### The mean nearest-neighbour distance of Cu2HgSiS4 (I-42m) as a function of pressure

At what pressure is the mean nearest-neighbour distance of Cu2HgSiS4 (I-42m) equal to 2.213 Å, within 0.003 Å? We settle this with HSE06 calculations in VASP 6.6.1. Only the settings 0, 2, 4, 6 and 8 GPa can actually be computed here.

We start at 0 GPa and get 2.241 Å.

So far the result is too high. We know that pressure usually brings the atoms closer together. That points us to 4 GPa, and this run gives 2.212 Å.

This lands close enough to 2.213 Å, and we stop.

For exactly 2.213 Å, interpolation between the runs gives about 3.86 GPa.